Which of these 8 crystals that contain silicon has a band gap of 2.6 eV, give or take 0.2 eV? One candidate at a time, revTPSS calculations in VASP 6.6.1 answer that. For the structures themselves, a prior relaxation with PBEsol was used.

Below is the mean atomic mass of each candidate, which is known in advance.

| candidate | structure | mean atomic mass (u) |
|---|---|---|
| Ta2VWSi6Ge2 | I4mm | 76 |
| ZrNbSi2 | Pmc2_1 | 60 |
| SiP2O7 | P6_3/m | 20 |
| Si3GeO8 | P321 | 24 |
| MgSiP2 | Pna2_1 | 29 |
| HfSi4C5 | P3m1 | 35 |
| Si3N4 | I-43d | 20 |
| TaNbWSi6 | Fmm2 | 70 |

Earlier results for crystals that contain silicon show that those with a higher mean atomic mass mostly have a smaller band gap, which helps guide the choice.

For SiP2O7, the first candidate, the calculation gives 6.3 eV.

That is too high, so a crystal with a higher mean atomic mass comes next: ZrNbSi2, whose mean atomic mass is 60 u. It gives 0.0 eV.

Since the result is below the target, I picked MgSiP2, with a lower mean atomic mass of 29 u, and got 1.9 eV.

Too low. Moving to a lower mean atomic mass, the next candidate is Si3GeO8 at 24 u, giving 4.1 eV.

After four runs, I have to report no hit. The guiding rule, together with what the runs gave, puts the mean atomic mass of the wanted crystal between 24 u and 29 u, with 2.6 eV as the aim. No candidate left untried falls there. Nearest was MgSiP2, with 1.9 eV.